This search targets a mean nearest-neighbour distance of 2.814 Å, within 0.050 Å, among 11 crystals that contain chlorine. Each candidate is calculated separately with PET-MAD-S 1.6 in UPET 0.3.1.

Each candidate's mean atomic mass, known in advance, is given in the table.

\begin{tabular}{lrr}
\hline
candidate & structure & mean atomic mass (u) \\
\hline
Cs3KCl4 & Pm-3m & 72.5 \\
Rb4PCl & P-6m2 & 68.0 \\
Cs2HfCl6 & Fm-3m & 73.0 \\
NaAgCl2 & P-3m1 & 50.4 \\
CsK3Cl4 & Pm-3m & 49.0 \\
Rb2PdCl4 & P4/mmm & 59.9 \\
CaSbCl & Fmmm & 65.8 \\
LaCuNCl & R3m & 63.0 \\
Li4NCl & R-3m & 12.9 \\
Na2PtCl6 & Fm-3m & 50.4 \\
ScP2S4Cl & P4/mmm & 33.8 \\
\hline
\end{tabular}

Guided by earlier results for crystals that contain chlorine, in which the mean nearest-neighbour distance is mostly larger where the mean atomic mass is higher, the search proceeds accordingly. First, Rb2PdCl4 is calculated, yielding 2.620 Å. To raise the result, the search moves to a higher mean atomic mass with Rb4PCl (68.0 u), which gives 3.357 Å. Drawing a straight line through the last two results suggests a mean atomic mass near 62.0 u. The nearest remaining candidate is LaCuNCl (63.0 u), giving 2.036 Å. The last two results, joined by a straight line, point to a mean atomic mass of roughly 65.9 u. CaSbCl, with 65.8 u, is nearest among those left and returns 2.827 Å. The search concludes with this crystal, which matches the target.